**Finding the pressure at which Si3N4 (P6_3/m) reaches a given electronic permittivity**

Runs with PBEsol in VASP were made to find the pressure at which Si3N4 (P6_3/m) had an electronic permittivity of 4.222, within 0.004. Calculations could be carried out only at 0, 5, 10 and 20 GPa.

At 0 GPa, the first run gave 4.307.

A value that was too high came from the first run, which had used the setting at the end of the range. The search therefore continued with 10 GPa on the only side left, and this run gave 4.257.

A straight line through the last two runs reached the target at about 17.0 GPa. The nearest setting available was 20 GPa, which gave 4.223.

This was within the tolerance of the target, and the search ended after three runs.